The target is an electron affinity of 3.923 eV, within 0.050 eV, and the candidates are 14 films that contain indium. Calculations with PBEsol in GPAW are run for one candidate after another. For each candidate, the band gap is already known from previous calculations and is listed below.

| candidate | crystal structure | film | band gap (eV) |
|---|---|---|---|
| ScInO3(100) | C2/m | 5.7 Å | 1.98 |
| In3As2P(11-20) | P3m1 | 4.3 Å | 1.56 |
| InCuSeS(11-20) | P3m1 | 6.0 Å | 0.55 |
| Ga2InAs3(100) | Imm2 | 4.1 Å | 1.53 |
| InCuO2(11-20) | P6_3/mmc | 8.3 Å | 0.28 |
| Y2ScInN4(110) | P4mm | 9.5 Å | 1.09 |
| YScIn2N4(010) | Cm | 6.6 Å | 0.32 |
| InAlSb2(11-20) | R3m | 4.5 Å | 1.23 |
| In3AsP2(100) | I-4m2 | 4.2 Å | 1.61 |
| Al5InAs6(010) | Cm | 18.3 Å | 0.85 |
| AlIn2Sb2N(11-20) | P3m1 | 8.3 Å | 0.24 |
| GaInTe2(11-20) | R-3m | 4.2 Å | 0.39 |
| Ga2In2Sb3As(11-20) | – | 9 Å, As at the surface | 1.03 |
| AlInSbP(11-20) | R3m | 6.4 Å | 0.27 |

Among films that contain indium, a larger band gap has mostly gone with a smaller electron affinity in earlier results. This trend guides the choice of candidates.

The search begins with InCuSeS(11-20), which gives 4.555 eV.

The result is above the target. The search therefore moves to a crystal with a larger band gap, Y2ScInN4(110) (1.09 eV), which gives 2.445 eV.

The last two results, joined by a straight line, meet the target at a band gap of about 0.71 eV. Of the remaining crystals, Al5InAs6(010) (0.85 eV) is closest. It gives 4.413 eV.

By a straight line through the two latest results, the target lies near a band gap of 0.91 eV. So next is Ga2In2Sb3As(11-20), at 1.03 eV: 3.894 eV.

That meets the target of 3.923 eV within the tolerance, and the search stops after four runs.